Among 13 point defects in crystals that contain tellurium, a crystal with a change in volume per atom of 1.139 %, within 0.200 %, is sought. Candidates are calculated one after another with CHGNet 0.3.0, using the chgnet package. For each candidate, the distance to the site's neighbours has already been calculated. The values are as follows.

| candidate | crystal structure | defect | mean distance to neighbours (Å) |
|---|---|---|---|
| MgCd3Te4 | R3m | 6.25% As | 2.64 |
| MnNiTeSe | P3m1 | 25% P | 2.31 |
| ZnTe | zinc blende | Bi-doped, cell of 32 atoms | 2.74 |
| Cd3Hg2Te3Se2 | R3m | In-doped, cell of 30 atoms | 2.87 |
| ZnCu2GeTe4 | I-4 | 25% Co, +0.8% biaxial strain in the (001) plane | 2.42 |
| ZnInAsTe | R3m | Bi-doped, cell of 28 atoms | 2.79 |
| BeTe | zinc blende | 6.25% S | 2.19 |
| Sr2CaTeO6 | P2_1/c | 8.33% N | 2.01 |
| MnZn2NiTe4 | Pmm2 | 12.5% P, +2% biaxial strain in the (001) plane | 2.40 |
| Cd4TeSe3 | Pmm2 | 12.5% Al | 2.40 |
| SnPb4Te5 | R-3m | In-doped, cell of 30 atoms | 3.33 |
| Ba2TeS | R-3m | 25% As, −0.75% biaxial strain in the (0001) plane | 3.29 |
| Cd2TeS | P3m1 | 11.1% Sb, +3% biaxial strain in the (0001) plane | 2.81 |

Earlier results show a trend for point defects in crystals that contain tellurium: those with a larger distance to the site's neighbours mostly have a larger change in volume per atom. Candidates are chosen with this in mind.

1. The first crystal taken up is Cd4TeSe3 with 12.5% Al, and its change in volume per atom is found to be -3.094 %.
2. The result lies below the target. Moving to a larger distance to the site's neighbours, the next candidate is In-doped Cd3Hg2Te3Se2 (2.87 Å), which gives 0.229 %.
3. Since the value falls short of the target, the next candidate should have a larger distance to the site's neighbours. The calculation for Ba2TeS with 25% As, whose distance to the site's neighbours is 3.29 Å, gives 1.798 %.

The search was closed after three runs. The range in which the sought distance to the site's neighbours should lie, 2.87 Å to 3.29 Å, was inferred from the accumulated results and the guiding rule. No untried candidate falls within it. The closest result was 1.798 %, obtained for Ba2TeS with 25% As.